Among 12 crystals that contain niobium, the aim is one with a density of states near the Fermi level of 1.442 states/eV per atom, give or take 0.050 states/eV per atom. The density of states near the Fermi level is calculated with AM05 in Quantum ESPRESSO 7.5 for one candidate after another. Before these calculations, the crystal structures had been relaxed with PBE.

The table below lists the mean atomic mass of each candidate, known beforehand.

| candidate | structure | mean atomic mass (u) |
|---|---|---|
| NbRu2 | cubic Laves | 98.35 |
| NbN | NiAs type | 53.46 |
| TaNbCN | Pmm2 | 74.97 |
| NbW2C3 | Immm | 82.77 |
| Zr2NbN3 | P-3m1 | 52.90 |
| HfNbO4 | P-4m2 | 55.90 |
| NbGeO3 | Amm2 | 42.71 |
| HfNb5 | P2/m | 107.17 |
| ZrNb5 | P2/m | 92.63 |
| NbPb2BiO6 | P4/mmm | 81.23 |
| NbN | WC type | 53.46 |
| TiNb5 | P2/m | 85.40 |

For crystals that contain niobium, earlier calculations suggest that the density of states near the Fermi level is mostly higher when the mean atomic mass is higher. The choice of candidates follows that trend. To begin, NbN (NiAs type) is calculated. Its density of states near the Fermi level is 0.209 states/eV per atom. To bring the value up, a crystal with a higher mean atomic mass is chosen: NbRu2, at 98.35 u. It gives 1.233 states/eV per atom. Since the value is below the target, HfNb5 follows, its mean atomic mass of 107.17 u being higher. It returns 1.431 states/eV per atom. That meets the target: HfNb5 gives 1.431 states/eV per atom, after three runs in all.